At which strain along [100] under uniaxial stress does the band gap of SiGeO4 (Cmmm) reach 3.051 eV, within 0.009 eV? Calculations with PBE in FLEUR MaX-R8.1 are used to find out. Relaxation of the structures was done separately, with PBEsol, before the present calculations. Results can be obtained at -1.6, -0.8, 0, +0.8 and +1.6 %, but not at intermediate settings.

Run one is made at −0.8 % and gives 3.139 eV.

Since the value is too high and one run cannot indicate the direction, 0 % is tried next and gives 3.097 eV.

By a linear estimate from the two most recent runs, the target lies at about +0.88 %. At +0.8 %, the nearest available setting, the result is 3.054 eV.

The search ends here, after three runs. The result is within the tolerance.